The task is to find the pressure at which the change in volume per atom of TiO2 (I4_1/amd) reaches -5.6 %, within 0.2 %. We answer this with rSCAN calculations in VASP. In this workflow the setting can take the values 3, 6, 9 and 12 GPa and nothing in between.

The first run, at 9 GPa, gives -4.3 %. This is above the target, and one run does not show which way to go, so a second run is made at 12 GPa. It gives -5.7 %. With that, the target is reached within the tolerance and the workflow stops.